# Dependence of the volume per atom of LaAlGe (I4_1md) on the biaxial strain in the (001) plane

This section determines the biaxial strain in the (001) plane that brings the volume per atom of LaAlGe (I4_1md) to 24.62 Å³, to within 0.06 Å³, using revPBE as implemented in SIESTA 5.4.2. Calculations are available only at the settings 0, +1.2, +2.4 and +3.6 %.

At +3.6 %, the first calculation yields 25.47 Å³. At this stage the value was too high. It is known that stretching a crystal usually gives it more volume. The search therefore turned to +1.2 %, and the result was 24.64 Å³. That result is within the tolerance, and the search is complete after two runs.